For WS2 (R3m), the band gap is to reach 1.72 eV, within 0.01 eV. The pressure needed for this is found with GFN1-xTB calculations in tblite. The calculations cover only the settings 0, 0.5, 1 and 1.5 GPa.

The first setting is 0 GPa. It gives 1.83 eV. Too high a result at the end of the range leaves only one direction open. The first run gave such a result. The next run therefore uses 0.5 GPa. It yields 1.79 eV.

A linear estimate from the last two runs puts the target near 1.38 GPa. The closest available setting is 1.5 GPa, which gives 1.72 eV. This is within the tolerance. The search ends here.